**Looking for a crystal with a chosen bulk modulus among crystals of space group R-3m**

I tried to identify which of 11 crystals of space group R-3m has a bulk modulus matching 202.0 GPa within 4.0 GPa. For this I ran MEAM calculations in LAMMPS, one candidate at a time. I started from earlier calculations of the volume per atom, which I collected for all candidates in this table:

| candidate | volume per atom (Å³) |
|---|---|
| CoCu | 11.6 |
| Al4Co | 15.0 |
| MnCo3 | 11.2 |
| CoCu3 | 11.7 |
| TiV | 16.4 |
| ZrAg | 20.3 |
| MnFeCo3Ni3 | 11.2 |
| Co3Pd2 | 12.7 |
| Li | 21.3 |
| CoNi3 | 11.0 |
| Ni4Pd | 11.9 |

I chose the next candidate based on earlier results for crystals of space group R-3m, where a larger volume per atom usually comes with a lower bulk modulus. For TiV, the first candidate, I got a bulk modulus of 109.2 GPa. The value was too low. I therefore picked MnFeCo3Ni3, with a smaller volume per atom of 11.2 Å³, and got 203.3 GPa. So this is the crystal I was searching for, and I stopped at this point.